Using VASP with r2SCAN, runs at several values of the pressure are made until the lattice parameter a of W2MoS9 (Cmmm) is within 0.01 Å of 9.03 Å. Runs are available only at the following settings: 0, 0.5, 1 and 2 GPa.

The first calculation is done at 0 GPa and comes out at 9.07 Å. At this point the value is too high. We know that pressure usually shortens the lattice parameters. Following that, the next choice is 0.5 GPa, and the result is 9.05 Å.

A linear estimate based on the last two runs suggests 1.00 GPa. Since 1 GPa is the nearest setting available, that is where the next run goes. It gives 9.03 Å. The result lies within the tolerance, and the search is finished.

Each run described above appears in the table below, in the order in which it was carried out.

| pressure (GPa) | a (Å) |
|---|---|
| 0 | 9.07 |
| 0.5 | 9.05 |
| 1 | 9.03 |